This entry finds the biaxial strain in the (001) plane at which the density of MnAl6 (Cmcm) reaches 3.309 g/cm³, within 0.005 g/cm³. Calculations with PBE in GPAW supply each value. Runs are possible at 0, +0.75, +1.5 and +2.25 % only.

A first run at 0 % returns 3.343 g/cm³. The current value is too high. It is known that stretching a crystal usually lowers its density. This points the search to +1.5 %, and the run there gives 3.279 g/cm³. The last two runs, joined by a straight line, point to about +0.80 %. The search takes +0.75 %, the nearest available, and obtains 3.311 g/cm³. With this result inside the tolerance, the search concludes after three runs.